Selection by minimum direct gap among crystals that contain indium

This entry records a search among 9 crystals that contain indium for one with a minimum direct gap of 0.772 eV, to within 0.030 eV. Candidates are calculated one after another using r2SCAN+D4 in VASP 6.6.1. The crystal structures were relaxed beforehand with PBE+D3(BJ). The candidates and their known values of the mean atomic mass are listed below.

```
candidate           mean atomic mass (u)
GaInS2 (R3m)                          62
InTe (R3m)                           121
Ga3InTe2Se2 (P3m1)                    92
InTe (P-6m2)                         121
GaIn3Se3S (Cm)                        85
GaIn3S4 (P3m1)                        68
In6TeSe4S (Cm)                        97
In4TeSe2S (P3m1)                      97
In4Se3S (Pmn2_1)                      91
```

For crystals that contain indium, previous results indicate that the minimum direct gap is mostly smaller when the mean atomic mass is higher. This is used to order the candidates.

Starting with InTe (R3m), the result was 0.601 eV. Too low. Following the rule of thumb, In6TeSe4S was chosen next for its lower mean atomic mass of 97 u, and it gave 0.779 eV. This identifies the crystal in question, and no further candidates were examined.